At what pressure does the density of K2TiMoO6 (P4/mmm) reach 4.721 g/cm³, to within 0.020 g/cm³? This question is addressed here by calculations with PBE in SIESTA. The set of settings at which calculations were possible is limited to 0, 5, 10, 15 and 20 GPa.

The first calculation, at 0 GPa, gives 4.271 g/cm³.
At this stage the result is too low. It is known that pressure raises the density, and the search therefore moves to 10 GPa. This setting gives 4.511 g/cm³.
A straight line through the last two results reaches the target at about 18.7 GPa. The nearest available setting is 20 GPa, which gives 4.711 g/cm³.
With this result inside the tolerance, the search is complete after three runs.